The band gap of HfSeS (P2/m) as a function of biaxial strain in the (100) plane: locating the target

This part of the work searches over biaxial strain in the (100) plane for HfSeS (P2/m) until its band gap matches 0.524 eV to within 0.005 eV, using rVV10 calculations in Quantum ESPRESSO. Before these calculations, we relaxed all structures with PBE+D3(BJ). For now, the set of settings we can run is limited to 0, +0.75, +1.5 and +2.25 %.

Starting from 0 %, we get 0.431 eV. A value that is too low from the very end of the range narrows things down to one side. Our next run therefore used +1.5 %, and it returned 0.496 eV.

Following a straight line through the last two runs, the target should be near +2.15 %. At +2.25 %, the nearest setting available, we get 0.526 eV. With that inside the tolerance, we can stop. The search used three runs altogether.